**Finding a crystal with a given density among crystals that contain nitrogen**

Task: among 12 crystals that contain nitrogen, find one whose density is 6.06 g/cm³, within 0.20 g/cm³. Candidates are computed one after another. We use PBE in VASP.

The mean atomic mass is known for all candidates. The table gives it.

| candidate | structure | mean atomic mass (u) |
|---|---|---|
| MgSi2N | R-3m | 23.62 |
| MgSn2N2 | Cmmm | 57.95 |
| Ga4P3N | P-4m2 | 48.23 |
| Al3Ga3N2 | P3m1 | 39.77 |
| Ca2Ti2N | P-3m1 | 37.98 |
| ZnSnN | P1 | 66.03 |
| Si7N | R-3m | 26.33 |
| Y2Be2N | P4/mmm | 41.97 |
| Mg3ZrN | Pm-3m | 35.63 |
| B6N | P6mm | 11.27 |
| Hf3TiN4 | Pm-3m | 79.92 |
| Al2Si3N | R-3m | 25.37 |

The choice rests on earlier results for crystals that contain nitrogen. There, a higher mean atomic mass mostly comes with a higher density.

Mg3ZrN is calculated first. Its density is 3.38 g/cm³. This is too low. So a crystal with a higher mean atomic mass comes next. That is MgSn2N2, with a mean atomic mass of 57.95 u. It gives 3.62 g/cm³. The value is too low. We choose Hf3TiN4, whose mean atomic mass is higher, at 79.92 u. It returns 11.81 g/cm³. Draw a straight line through the last two points. It meets the target near a mean atomic mass of 64.50 u. ZnSnN is closest, at 66.03 u, and yields 6.28 g/cm³. The search is complete, with no crystal found. The bounds on the mean atomic mass are 57.95 u and 66.03 u. They come from the results so far together with the guiding rule. Every untried candidate lies outside them. The closest result belongs to ZnSnN, at 6.28 g/cm³.